Screening crystals that contain tellurium for a target phonon-limited resistivity at 300 K

Among 8 crystals that contain tellurium, which reaches a phonon-limited resistivity at 300 K of 17.1 μΩ cm to within 1.0 μΩ cm? Unnamed-code calculations with r2SCAN, one candidate at a time, will tell.

Earlier calculations give the following Fermi velocities for the candidates.

```
candidate  structure  mean Fermi velocity (×10⁵ m/s)
InTe       rock salt                             9.7
NiTe2      CdI2 type                             5.5
PdTeSe          P3m1                             5.8
NiTeSe          P3m1                             5.2
Sc2TeSe         R-3m                             3.3
PtTeSe          P3m1                             4.5
RhTe       NiAs type                             5.6
GaTe       rock salt                            11.6
```

Guide for the choice: in earlier results for crystals that contain tellurium, the phonon-limited resistivity at 300 K was mostly lower where the Fermi velocity was higher.

Starting with InTe, the phonon-limited resistivity at 300 K comes out at 24.9 μΩ cm.

The result is above the target. We move to a higher Fermi velocity and take GaTe (11.6 ×10⁵ m/s), which gives 17.2 μΩ cm.

It meets the target 17.1 μΩ cm, and the search ends with this crystal.